**Finding a match for a given maximum zone-centre phonon frequency without LO shift in crystals of space group P-43m**

Search among 14 crystals of space group P-43m for a maximum zone-centre phonon frequency without LO shift of 212 cm⁻¹, tolerance 20 cm⁻¹. Method: PET-OMat-S in UPET 0.3.1, one candidate per run.

The table lists the volume per atom for each candidate, from earlier calculations.

| candidate | volume per atom (Å³) |
|---|---|
| Ga4PN3 | 13.829 |
| Al4Sb3N | 23.534 |
| Na2Cd3Te4 | 35.607 |
| Ti3NbC4 | 13.564 |
| Zn3Cd3P4 | 21.521 |
| Mg3Ag2Se4 | 25.906 |
| Zn3BeS4 | 18.644 |
| Ba4GeBr4 | 48.661 |
| Ga4Sb3N | 24.370 |
| Sn5C3 | 20.958 |
| Nb4GeC3 | 16.585 |
| Ta3SiGe4 | 24.570 |
| Ga4Sb3As | 28.414 |
| Al4Sb3As | 28.467 |

Earlier results on crystals of space group P-43m are used here. In that group, the maximum zone-centre phonon frequency without LO shift is mostly lower where the volume per atom is larger.

1. Ga4PN3 is calculated first and gives 540 cm⁻¹.
2. Too high, so we look for a larger volume per atom. Na2Cd3Te4 has 35.607 Å³. It gives 212 cm⁻¹.

The target was 212 cm⁻¹. This crystal meets it, so the search stops.